A search was made for the biaxial strain in the (0001) plane at which the volume per atom of ZrTiN2 (R-3m) equals 10.577 Å³ to within 0.020 Å³, using PBE as implemented in VASP. Only the settings -3.6, -2.4, -1.2 and 0 % can be examined, as the runs are restricted to these values.

At 0 %, the initial run yields 10.887 Å³. It is known that stretching a crystal usually gives it more volume. As the result so far was too high, the search continued with -2.4 %, yielding 10.575 Å³. This is close enough to the target of 10.577 Å³, and the search ended after two runs.